At what share of Se replaced by N does the lattice parameter a of ScSe (rock salt) come to 4.97 Å, within 0.05 Å? To answer this, we carried out PET-OMAD-S calculations with UPET. The setting can take only the values 0, 25, 50, 75 and 100 %, and no other values were available for the calculations.

The first run, at 25 %, gives 5.20 Å. This is too high, and a single run does not show in which direction to move, so a second run was made at 50 %. It gives 4.98 Å. The result falls within the tolerance, which completes the search after two runs.